For ZrHfTaS6 (single layer), the biaxial strain in its plane is sought at which the mean nearest-neighbour distance equals 2.5276 Å to within 0.0009 Å. Each run uses PBE in VASP 6.6.1. The available settings are limited to 0, +0.75, +1.5 and +3 %.

At 0 %, the first run yields 2.5091 Å. The value so far is too low. Since stretching a crystal usually moves its atoms apart, the next setting is +0.75 %, which gives 2.5135 Å. Drawing a straight line through the last two results gives about +3.15 % for the target. We use +3 %, the nearest available setting, and obtain 2.5275 Å. The target value 2.5276 Å is reached within the tolerance, which ends the search.